### Search for a given volume per atom among crystals with the cubic perovskite structure

For 10 crystals with the cubic perovskite structure, the volume per atom is calculated successively with PBE in VASP 6.6.1 until one is found with a value of 38.9 Å³, within 0.4 Å³. For all candidates, the mean atomic mass is available beforehand and appears in the table that follows.

```
candidate  mean atomic mass (u)
MgAuCl3                   65.53
NaFeCl3                   37.04
ScTlS3                    69.10
NiMoSi3                   47.78
PdWSe3                   105.43
MgPtS3                    63.11
ScBS3                     30.39
HfHCl3                    57.17
HfCuSi3                   65.26
SrAgI3                   115.24
```

Prior results for crystals with the cubic perovskite structure suggest that the volume per atom is mostly larger where the mean atomic mass is higher, and the search makes use of this relation.

1. The initial candidate, NiMoSi3, gives a value of 16.4 Å³.
2. The value lies below the target. The next candidate is therefore PdWSe3, with a higher mean atomic mass of 105.43 u, and its calculation yields 23.8 Å³.
3. Because this value is below the target, the next calculation concerns SrAgI3, whose mean atomic mass is higher, at 115.24 u. It returns 39.1 Å³.

This crystal thus satisfies the condition of the search, which ends here.